At what biaxial strain in the (11-20) plane does MgZn4CdS6 (R3m) reach a strain normal to the plane of -0.64 %, within 0.09 %? To find out, I run calculations with LDA in CP2K. For reference, the settings that can be run are -1, -0.5, +0.5 and +1 %. Values in between cannot be computed directly.

Starting at +0.5 %, the calculation gives -0.45 %.

The value so far is too high. Since a crystal that is stretched in a plane usually gets thinner across it, the next run moves to +1 %, which gives -0.89 %. The available settings do not allow a result within the tolerance of the target. The two neighbours +0.5 % and +1 % bracket the target of -0.64 %, but both miss it. The better of them is +0.5 %, with -0.45 %. Drawing a straight line between their results, the target is reached at about +0.72 %.